**Finding the strain along [110] under uniaxial stress that gives CuS (P4_2/mmc) a chosen transverse strain**

At what strain along [110] under uniaxial stress does the transverse strain of CuS (P4_2/mmc) reach 0.233 %, within 0.050 %? We answer this with calculations using PBE in VASP 6.6.1. Only the following settings are available for runs: -1, -0.5, +0.5 and +1 %.

Starting at +1 %, we find −0.471 %.

The value so far is too low. Since a crystal that is stretched in one direction usually shrinks across it, the next setting should be −0.5 %. The run at −0.5 % gives 0.234 %.

This result is close enough to the target of 0.233 %, and we stop here after two runs.

Between the runs, interpolation puts the exact target of 0.233 % at about −0.498 %.